The task is to find the strain along [11-20] under uniaxial stress giving BN (wurtzite) a maximum zone-centre phonon frequency without LO shift of 1111.7 cm⁻¹, to within 0.6 cm⁻¹. Runs are done with PBEsol in VASP. The available settings are limited to 0, +1, +2 and +3 %.

Starting at 0 % gives 1116.5 cm⁻¹. Since the first run, at an extreme setting, came out too high, settings on only one side are left. Next: +1 %, giving 1111.5 cm⁻¹. The target, 1111.7 cm⁻¹, is met within tolerance. Search complete.